This entry searches 14 crystals of space group Imm2 for a band gap of 0.4 eV within 0.1 eV. Each candidate is calculated in turn with HSE06 in VASP. Before these calculations, all structures had been relaxed with r2SCAN.

The candidates and their mean atomic masses, known in advance:

| candidate | mean atomic mass (u) |
|---|---|
| HfTi2SnO8 | 43.41 |
| Au2GeTe3 | 141.56 |
| HfTiSn2O8 | 49.31 |
| YGaCu2O4 | 43.71 |
| Al3SbAsP | 51.43 |
| Al5As4P | 46.56 |
| Ag3Sn | 110.58 |
| GeAs2Te2S2 | 77.40 |
| Al2GaP2N | 33.27 |
| In5Sb3P2 | 100.13 |
| Ag2GeS3 | 64.09 |
| In4Cu4Se5S3 | 75.28 |
| TaNbP2 | 83.95 |
| Al3Sb2P | 59.24 |

Among crystals of space group Imm2, a higher mean atomic mass has mostly gone with a smaller band gap in earlier results. The choice of the next candidate relies on this, within crystals of space group Imm2 only.

1. A first calculation for Ag3Sn yields 0.0 eV.
2. Too low: the search moves to a lower mean atomic mass, choosing In5Sb3P2 (100.13 u). The result is 0.4 eV.

The value lies within the tolerance, so this crystal is the answer to the search.